Setting the strain along [0001] under uniaxial stress for a given maximum zone-centre phonon frequency without LO shift of Cd2SiGeO6 (R3)

The question is at which strain along [0001] under uniaxial stress the maximum zone-centre phonon frequency without LO shift of Cd2SiGeO6 (R3) reaches 745.00 cm⁻¹, within 0.80 cm⁻¹. It is answered by r2SCAN calculations in the unnamed plane-wave code. Runs may be carried out at 0, +0.8, +1.6 and +2.4 %, and at no other settings.

First, 0 % is tried. This gives 746.47 cm⁻¹. Too high a value was returned by the first run, made at an extreme setting. This left settings on a single side, of which +1.6 % was taken next. It gave 738.27 cm⁻¹.

The results at 0 % and +1.6 % lie on either side of the target. A run at +0.8 %, in between, gives 742.36 cm⁻¹. The search ends without a setting inside the tolerance. Of the two neighbouring settings 0 % and +0.8 %, whose results enclose the target of 745.00 cm⁻¹, the closer one is 0 %, at 746.47 cm⁻¹. Linear interpolation between them places 745.00 cm⁻¹ at about +0.29 %.